Here the strain along [11-20] under uniaxial stress is varied until the uniaxial stress of Bi5Sb3 (R3m) comes to -0.4 GPa, allowing 0.1 GPa either way. Each run is a PBE calculation in the unnamed plane-wave code. Only the following settings can be run: -1.6, -0.8, +0.8 and +1.6 %.

I started at -1.6 %, which gives -0.9 GPa. The value so far is too low. Since more stretching needs more tensile stress, the next setting to try is -0.8 %, which gives -0.4 GPa. That falls within the tolerance around the target, which ends the search.